Which of 15 crystals of space group P3m1 that contain nitrogen has a Fermi velocity of 8.76 ×10⁵ m/s, within 0.20 ×10⁵ m/s? To answer this, the Fermi velocity of one candidate after another is calculated with PBEsol in CP2K. The table below gives the mean nearest-neighbour distance of each candidate, taken from earlier calculations.

| candidate | mean nearest-neighbour distance (Å) |
|---|---|
| HfWN2 | 1.9921 |
| CrMoCN | 2.0671 |
| NbGaN2 | 1.9930 |
| VPbSbN | 2.3154 |
| SnPbSbN | 2.4480 |
| Ta2CN | 2.0235 |
| RuWN2 | 2.0101 |
| CdGeBiN | 2.2043 |
| NbAlN2 | 1.9487 |
| ZrMoCN | 2.2221 |
| AlWN2 | 1.8969 |
| Nb2CN | 2.0245 |
| TaWN2 | 1.9579 |
| TaRuCN | 2.0765 |
| HfPbSbN | 2.4350 |

Earlier results for crystals of space group P3m1 that contain nitrogen show that those with a larger mean nearest-neighbour distance mostly have a higher Fermi velocity. This trend guides the choice of the next candidate.

The first calculation, for Nb2CN, yields a Fermi velocity of 3.71 ×10⁵ m/s.

The result lies below the target, so the next choice is HfPbSbN, with a larger mean nearest-neighbour distance of 2.4350 Å. This gives 8.73 ×10⁵ m/s.

That value is close enough to the target of 8.76 ×10⁵ m/s, so this crystal is the one sought.